At which pressure does the lattice parameter a of NbVSiN (R3m) come to 2.9774 Å, to within 0.0020 Å? Calculations with r2SCAN in VASP 6.6.1 are used to answer this. Calculations are available only at the following settings: 0, 1.5, 3, 4.5 and 6 GPa.

At 3 GPa, the initial calculation yields 2.9658 Å. So far the result is too low. It is known that pressure usually shortens the lattice parameters. The search therefore moves to 1.5 GPa, which yields 2.9775 Å.

This lies within the tolerance around the target of 2.9774 Å, and the search ends after two runs. An interpolation between the calculated points places the exact value of 2.9774 Å at roughly 1.51 GPa.